### Pressure and the volume per atom of CrCl3 (C2/m)

We search for the pressure that brings the volume per atom of CrCl3 (C2/m) to 22.13 Å³ within 0.10 Å³, using r2SCAN+rVV10 in the unnamed plane-wave code. We can run calculations only at 0, 0.3, 0.7, 1.5, 3 and 5 GPa.

We start at 0.3 GPa and obtain 21.89 Å³.

The current result is too low, and pressure lowers the volume per atom. The search therefore tries 0 GPa next and obtains 22.18 Å³.

This is close enough to 22.13 Å³ to meet the tolerance, so no further runs follow.